We search 11 crystals that contain tungsten for a density of 12.88 g/cm³, with a tolerance of 0.30 g/cm³, calculating one candidate at a time with PBEsol in VASP. The following table gives the known mean atomic mass for each candidate.

| candidate | mean atomic mass (u) |
|---|---|
| HfWSiGeO8 (Imm2) | 49.3 |
| CoNi2W (Pmmm) | 90.0 |
| GaCuW2O8 (C2/c) | 52.4 |
| Sr2WO5 (C2/m) | 54.9 |
| TiRuWN3 (Pm) | 62.5 |
| Ta3W (Fm-3m) | 181.7 |
| Hf9W4S (P6_3/mmc) | 169.6 |
| Ba2CuWO6 (Fm-3m) | 61.8 |
| Hf2V2WC5 (R-3m) | 70.3 |
| Zr2W3N5 (I4/mmm) | 80.4 |
| Zr2Hf2WC5 (R-3m) | 78.3 |

Earlier results for crystals that contain tungsten show that those with a higher mean atomic mass mostly have a higher density, and we use this to guide the choice.

For HfWSiGeO8, the first candidate, the calculated density is 8.03 g/cm³. The result is below the target, so we move to a crystal with a higher mean atomic mass. We choose Zr2W3N5 (80.4 u), which gives 12.46 g/cm³. Since the value is too low, we try CoNi2W, whose mean atomic mass is higher at 90.0 u. The result is 12.90 g/cm³. This is the crystal we were looking for, so the search stops here.